## The biaxial strain in the (001) plane at which Si3Ge5 (Cm) attains a chosen density

We ask at which biaxial strain in the (001) plane the density of Si3Ge5 (Cm) reaches 4.22 g/cm³, within 0.01 g/cm³, and answer this with r2SCAN calculations in VASP. Runs are available at 0, +0.5, +1 and +1.5 % and at no other settings.

At 0 %, the starting point, the result is 4.28 g/cm³.

The value so far is too high. Since stretching a crystal usually lowers its density, the next run moved to +1 %, which gave 4.22 g/cm³.

This is close enough to 4.22 g/cm³ to satisfy the tolerance, and the search stops at this point.